**A search among crystals that contain strontium for a prescribed Debye temperature**

Among 13 crystals that contain strontium, one with a Debye temperature within 20.0 K of 314.0 K is sought. Calculations are performed with PBEsol in the unnamed code for a single candidate at a time. For each candidate, the mean nearest-neighbour distance is available from earlier calculations. The values are as follows.

| candidate | mean nearest-neighbour distance (Å) |
|---|---|
| SrCaGe2O6 (Pmma) | 2.032 |
| SrZrAl2O6 (P4/mmm) | 1.977 |
| SrZrSi2 (Amm2) | 2.664 |
| BaSrMg4Sb4 (P2/m) | 2.973 |
| BaSrZr2O6 (Fm-3m) | 2.250 |
| Sr2HfTiO6 (P4/mmm) | 2.136 |
| SrZnGaPt (R3m) | 2.691 |
| SrPd5 (P6/mmm) | 2.743 |
| Ba2SrPt3Sb3 (R32) | 2.907 |
| SrMgSi (P-6m2) | 2.902 |
| SrSnS2 (P2_1/c) | 2.701 |
| BaSrGe2O6 (Fm-3m) | 2.089 |
| Sr2CaGa3Ge3H3 (R3) | 2.099 |

Earlier results for crystals that contain strontium show that those with a larger mean nearest-neighbour distance mostly have a lower Debye temperature. This guides the choice of candidates.

For Ba2SrPt3Sb3, the first candidate, the Debye temperature comes out as 179.8 K. Since the result is too low, the search moves to a smaller mean nearest-neighbour distance. The candidate SrZrSi2, whose mean nearest-neighbour distance is 2.664 Å, gives 365.4 K. A straight line through the last two results puts the target at a mean nearest-neighbour distance of about 2.731 Å. Of the remaining candidates, SrPd5 comes closest, at 2.743 Å, and gives 311.5 K. The search among the crystals is therefore complete, with this crystal meeting the target of 314.0 K.